Setting the lattice parameter a of GaCu6Sb (Pmm2) by adjusting the pressure

Using r2SCAN in VASP 6.6.1, we look for the pressure that brings the lattice parameter a of GaCu6Sb (Pmm2) to 4.12 Å, within 0.01 Å. Any answer must be taken from the settings that can actually be run, which are 0, 5, 10 and 15 GPa.

At 0 GPa, the first value obtained is 4.21 Å.

So far the result is too high, and we know that pressure usually shortens the lattice parameters. That points to 10 GPa as the next setting. It gives 4.15 Å.

The linear estimate based on the last two results is about 15.0 GPa, so the next run is at 15 GPa, the nearest available setting. It gives 4.12 Å.

This meets the target of 4.12 Å within the tolerance, so no further runs are needed.